The question is at which pressure the density of ZrTiPb2O6 (P4/mmm) comes to 8.24 g/cm³, within 0.03 g/cm³. The runs use SevenNet-0 in SevenNet 0.13.0. Only the settings 0, 3, 6, 9 and 12 GPa can be computed.

First run at 0 GPa. Result: 7.81 g/cm³. The value so far is too low. Since pressure raises the density, the next setting is 3 GPa. It gives 7.96 g/cm³. Drawing a straight line through the last two results points to about 8.6 GPa. The next run is at 9 GPa, the nearest possible. It gives 8.22 g/cm³. At 9 GPa, the result is 8.22 g/cm³. The target is met after three runs.

Below is the full list of runs, in the order they were carried out.

| pressure (GPa) | density (g/cm³) |
|---|---|
| 0 | 7.81 |
| 3 | 7.96 |
| 9 | 8.22 |